Wanted is the thickness of a film with (11-20) faces at which the work function of NbN (WC type) comes to 4.122 eV, give or take 0.002 eV. The answer comes from calculations with PBEsol in CP2K 2026.2. The structures were not relaxed with the method used here. They were relaxed with PBE first. Results can be obtained at 4.4, 5.9, 7.4 and 8.9 Å only.

The search starts at 4.4 Å. The result is 3.900 eV. The first run used an end setting. Its result is too low. So the remaining candidates all lie on one side. The run at 5.9 Å comes next. It yields 4.076 eV. The last step went the right way, but not far enough. The next run goes further, to 8.9 Å. It gives 4.127 eV. The results at 5.9 Å and 8.9 Å lie on either side of the target. The run at 7.4 Å lies between them and gives 4.122 eV. This matches the target of 4.122 eV within the tolerance. The search stops here.